We seek the pressure that brings the band gap of ZnHgTeS (R3m) to 0.37 eV, within 0.01 eV, using r2SCAN calculations in GPAW. Only the settings 0, 2, 4, 6 and 8 GPa are available for calculation.

First run, at 0 GPa: 0.19 eV. Since the first run already sat at an end of the range and came out too low, every remaining candidate lies on one side of it. Next: 4 GPa. Result: 0.29 eV.

The last two runs, joined by a straight line, put the target near 7.2 GPa. Run at 8 GPa, the closest available: 0.37 eV. The result lies within the tolerance around the target 0.37 eV. The search stops after three runs.